We want to know at which pressure the lattice parameter a of Y2GaInS6 (P-6m2) reaches 4.1523 Å, within 0.0040 Å. We answer this with PBEsol calculations in GPAW. Runs are available at 0, 1.5, 3, 4.5 and 6 GPa and at no other settings.

At 0 GPa, the starting point, the calculation yields 4.2192 Å. The value obtained so far is too high. Since pressure usually shortens the lattice parameters, the next run uses 1.5 GPa, which gives 4.1945 Å. Fitting a straight line through the last two runs, we expect the target near 4.1 GPa. The closest setting available is 4.5 GPa, and there the result is 4.1510 Å. The result is close enough to the target of 4.1523 Å, and no further runs are needed.